Search for the biaxial strain in the (001) plane that gives La (fcc) the wanted basal-plane Drude plasma energy

Calculations with PBEsol (unnamed code) were used to establish which biaxial strain in the (001) plane brings the basal-plane Drude plasma energy of La (fcc) to 6.30 eV, with a tolerance of 0.02 eV. Runs are restricted to -2, -1, +1 and +2 %.

A value of 5.86 eV is obtained in the first run, at +2 %. Here the opening run sat at a limit of the range and came out too low. The search therefore turns to the remaining side, where +1 % gives 5.98 eV. A linear estimate from the last two points puts the target near -1.7 %, so the next run is at -2 %, the closest available setting. It yields 6.31 eV. With this value inside the tolerance, the search is complete.